This search finds the strain along [010] under uniaxial stress for which ZrTi3Si8 (Amm2) reaches a volume per atom of 14.980 Å³, with a tolerance of 0.008 Å³. Runs use r2SCAN in VASP. Runs are possible only at -0.8, 0, +0.8 and +1.6 %.

The first run, at 0 %, gives 14.867 Å³.

The value is too low. Since stretching a crystal usually gives it more volume, the next run uses +1.6 %, which gives 14.980 Å³. With this result inside the tolerance, the search ends. It took two runs.